The question is which of 10 crystals of space group P2_1/c has a band gap of 3.2 eV, within 0.1 eV. The band gap is calculated for one candidate at a time with r2SCAN in VASP.

The formation energy values below come from earlier calculations, one for each candidate.

```
candidate  formation energy (eV/atom)
MgAs4                           -0.31
ZrS2                            -1.76
HfO2                            -3.93
NbAlO4                          -2.90
ZrO2                            -3.80
YTaO4                           -3.52
SrSnS2                          -1.49
LiCoF4                          -2.54
ZnSnN2                          -0.05
ZrSe2                           -1.47
```

Earlier results show that, for crystals of space group P2_1/c, those with a higher formation energy mostly have a smaller band gap. The choice of candidates follows this.

I started with HfO2, whose band gap comes out as 4.6 eV.

This is too high. Going to a higher formation energy leads to LiCoF4, at -2.54 eV/atom, which gives 1.0 eV.

Fitting a straight line to the last two results suggests a formation energy of about -3.39 eV/atom. Among the remaining candidates, YTaO4 (-3.52 eV/atom) is nearest, and it gives 3.2 eV.

With this result the crystal counts as a match for 3.2 eV, and no further candidates need to be checked.